## Selecting among crystals of space group Imm2 that contain selenium by Young's modulus

A Young's modulus of 37 GPa, to within 2 GPa, is sought among 9 crystals of space group Imm2 that contain selenium. Each candidate in turn is calculated with PET-OMat-S+D3(BJ) in UPET.

For each candidate, the mean nearest-neighbour distance is already known from previous calculations and is tabulated below.

```
candidate	mean nearest-neighbour distance (Å)
Mg5TeSeS3	2.50
Zn2HgSe2S	2.44
Zn2BeSe2S	2.29
ZnHg4Se3S2	2.51
W2TeSe3	2.57
Cd4HgTe3Se2	2.74
Cd5TeSeS3	2.60
Cd4HgSe5	2.65
Zn5Te2SeS2	2.46
```

Previous work on crystals of space group Imm2 that contain selenium shows that a larger mean nearest-neighbour distance usually goes with a lower Young's modulus. Within crystals of space group Imm2 that contain selenium, this serves as a guide when choosing which candidate to calculate.

Beginning with ZnHg4Se3S2, the result is 41 GPa.

The result is above the target, which points to a crystal with a larger mean nearest-neighbour distance. W2TeSe3, whose mean nearest-neighbour distance is 2.57 Å, gives 84 GPa.

With W2TeSe3 the result moves the wrong way, so the mean nearest-neighbour distance is only a rough guide. The search continues from here. Since the result exceeds the target, Cd4HgTe3Se2 is chosen next for its larger mean nearest-neighbour distance of 2.74 Å. Its value is 34 GPa.

That falls short, so the next candidate is Cd4HgSe5, with a smaller mean nearest-neighbour distance of 2.65 Å. The calculation gives 37 GPa.

This crystal matches the target within the tolerance and is the one sought.